Which pressure gives BaSi2 (P-3m1) a volume per atom of 23.171 Å³, within 0.070 Å³? To find out, we ran PBEsol calculations in VASP 6.6.1 at several settings. The calculations are restricted to the following settings: 0, 1, 2 and 4 GPa.

The first run, at 0 GPa, gives 24.648 Å³. With the value too high, the choice of the next setting follows from the fact that pressure lowers the volume per atom. Accordingly, 2 GPa is tried next, and it yields 23.835 Å³.

Drawing a straight line through the two most recent points gives roughly 3.6 GPa for the target. The closest setting we can use is 4 GPa, and it yields 23.150 Å³. Since this matches the target of 23.171 Å³ within the tolerance, no further runs are needed.